Suppose we need the volume per atom of NbAu2 (P6/mmm) to be 16.8 Å³, to within 0.1 Å³. At which pressure does that happen? Calculations with PET-OMAD-S in UPET can tell us. Keep in mind that runs can only be done at the following settings: 0, 4, 8 and 12 GPa.

The first calculation, at 12 GPa, gives 15.9 Å³. So far the value is too low. Since pressure lowers the volume per atom, the next setting should lie on the side this points to, so we try 8 GPa. It gives 16.2 Å³. A straight line through the last two runs reaches the target at about 0.0 GPa. The nearest available setting is 0 GPa, which gives 16.8 Å³. This result is close enough to the target of 16.8 Å³, and the search stops here after three runs.

The table below lists every run described above, in the order in which it was made.

\begin{tabular}{lr}
\hline
pressure (GPa) & volume per atom (Å³) \\
\hline
12 & 15.9 \\
8 & 16.2 \\
0 & 16.8 \\
\hline
\end{tabular}